The goal is the biaxial strain in the (001) plane at which MnPd2 (Pnma) has a volume per atom of 14.05 Å³, to within 0.03 Å³. Runs use PBEsol in the unnamed code. Only the settings -2, -1, 0, +1 and +2 % are available for runs.

At 0 %, the calculation gives 14.21 Å³. The value so far is too high. Since stretching a crystal usually gives it more volume, the next setting is −1 %, which gives 14.05 Å³. With this result inside the tolerance, the search is complete.